### Finding among crystals of four elements a crystal with a target volume per atom

Out of 9 crystals of four elements, the aim was to find one with a volume per atom of 12.142 Å³, allowing 0.700 Å³. Candidates were calculated one after another with PBEsol in VASP.

The table below listed the candidates with their mean atomic mass, which was known before the search began.

| candidate | mean atomic mass (u) |
|---|---|
| Li2CdSnS4 (Pmn2_1) | 46.66 |
| Ga2CuSiN4 (P-6m2) | 35.89 |
| Al2GaBSb4 (Pmm2) | 77.69 |
| Lu2ScAlO6 (R3) | 51.79 |
| Sr2MnSnO6 (P4/mmm) | 44.49 |
| BaSr3Cu4O8 (Cm) | 48.90 |
| Ga3InSb3P (Pm) | 90.03 |
| Ca3Sc2HfO9 (P-3m1) | 35.51 |
| Li3TaTe2Se2 (Cc) | 76.86 |

Earlier data on crystals of four elements showed a higher mean atomic mass mostly paired with a larger volume per atom. The next candidate was chosen with this in mind. We began with BaSr3Cu4O8 and obtained 14.627 Å³. The last value exceeded the target, so Sr2MnSnO6, with its lower mean atomic mass of 44.49 u, was calculated next, giving 12.203 Å³. This crystal fell within the tolerance, so the search was complete after two runs.